Which share of Ta replaced by Zr brings the density of TaC (rock salt) to 6.4 g/cm³, within 0.4 g/cm³? PBEsol calculations in VASP give the answer. Calculations can be done at 0, 25, 50, 75 and 100 % and at no other settings.

A first run at 75 % yields 8.5 g/cm³. The result is too high. To find the direction, a second run is made at 100 %, which gives 6.7 g/cm³. The result is within tolerance, which ends the search after two runs.